Finding the share of Y replaced by Sc that gives YNiBi (half-Heusler) a chosen volume per atom

The goal is a volume per atom of 21.266 Å³ for YNiBi (half-Heusler), with a tolerance of 0.100 Å³. We vary the share of Y replaced by Sc and calculate each case with PBEsol in VASP. Runs can only be made at 0, 25, 50, 75 and 100 %.

The search begins at 75 %, and this run gives 20.127 Å³. This falls short of the target. A single run cannot tell us which way to move, so we add a run at 50 %. It gives 20.686 Å³. From the last two points, a straight line predicts the target at roughly 24 %. At 25 %, the nearest available setting, we get 21.229 Å³. That is close enough to 21.266 Å³, and we can stop here.